## TaNbCN (P3m1): adjusting strain along [0001] under uniaxial stress to reach a chosen mean nearest-neighbour distance

Task for TaNbCN (P3m1): tune the strain along [0001] under uniaxial stress until the mean nearest-neighbour distance hits 2.245 Å, within 0.002 Å. All runs use r2SCAN in GPAW 26.7.0. The only settings we can calculate are -2.4, -1.2, 0, +1.2 and +2.4 %.

First run at 0 %: 2.237 Å. The current value is too low. Because stretching a crystal usually moves its atoms apart, the search continues with +1.2 % and gets 2.244 Å. This is within the tolerance, so the search stops here.